# Screening crystals that contain silicon for a target Young's modulus

The search is for a crystal among 10 crystals that contain silicon whose Young's modulus is 95.00 GPa within 7.00 GPa. Calculations with PBE in VASP 6.6.1 are done for one candidate at a time.

Values of volume per atom known from earlier calculations are listed below for each candidate:

```
candidate,volume per atom (Å³)
TiNiSi2 (P4/mmm),12.86
MgZnSiGeO6 (R3),9.68
ZrNiRuSi2 (I-4m2),14.70
Si2PbC3 (P3m1),13.00
Pd5PtSi3 (Amm2),14.53
PtSi (rock salt),16.10
HfTiSiGeO8 (I-4m2),10.91
SiSn (wurtzite),27.90
Si5GeSnC5 (R3),12.88
Hf2Si2PI (P4mm),19.98
```

For crystals that contain silicon, earlier results show that a larger volume per atom mostly goes with a lower Young's modulus. This was used to guide the choice.

The first candidate is Si2PbC3, for which a Young's modulus of 266.80 GPa is obtained. To bring the result down, SiSn was tried, having a larger volume per atom of 27.90 Å³. It gives 91.41 GPa. With the target of 95.00 GPa matched within tolerance, the search ends at this crystal after two runs.